**Finding the biaxial strain in the (001) plane at which Si8GeC7 (Pm) reached a chosen mean nearest-neighbour distance**

For Si8GeC7 (Pm), the biaxial strain in the (001) plane was varied to bring the mean nearest-neighbour distance to 1.9343 Å, within 0.0008 Å. Each run was a PBE calculation in GPAW. Calculations could be done only for the settings -1, -0.5, 0, +0.5 and +1 %, and no values between or beyond these were available.

A first run was made at 0 %. It gave 1.9276 Å. At this point the value was too low. From physics, stretching a crystal usually moves its atoms apart. Following this, +0.5 % was run next and gave 1.9307 Å. A linear estimate from the last two runs put the target at about +1.08 %. The closest setting available was +1 %, and the run there gave 1.9339 Å. This was within the tolerance of the target, so the search ended.